The task is to find which of 11 crystals of space group Pm has a minimum direct gap of 6.5 eV, give or take 0.2 eV. Each candidate is calculated in turn with GLLB-SC, using GPAW. The crystal structures used here had been relaxed beforehand with a different method, PBEsol.

To guide the choice, the table below gives the mean atomic mass of each candidate, which is known in advance.

| candidate | mean atomic mass (u) |
|---|---|
| HfSi5N8 | 30.78 |
| Al7BN8 | 19.48 |
| Al2GaInN4 | 36.82 |
| Si5SnC6 | 27.60 |
| Si7Ge8Sn | 56.02 |
| Cd6HgPbSe8 | 107.13 |
| TiSi5N8 | 21.45 |
| SiGeSnN4 | 39.35 |
| ZrSi5N8 | 24.55 |
| BaSnC2S2N2Cl2 | 44.31 |
| Mg4ZnCdAs4 | 57.47 |

For crystals of space group Pm, earlier results suggest a useful rule: where the mean atomic mass is higher, the minimum direct gap is mostly smaller. This helps decide which candidate to try.

1. We start with BaSnC2S2N2Cl2. Its minimum direct gap is 4.3 eV.
2. To bring the value up toward the target, we take Al7BN8, with a lower mean atomic mass of 19.48 u. Its result is 6.5 eV.

With this, the target of 6.5 eV is met within the tolerance, and the search among the crystals is over.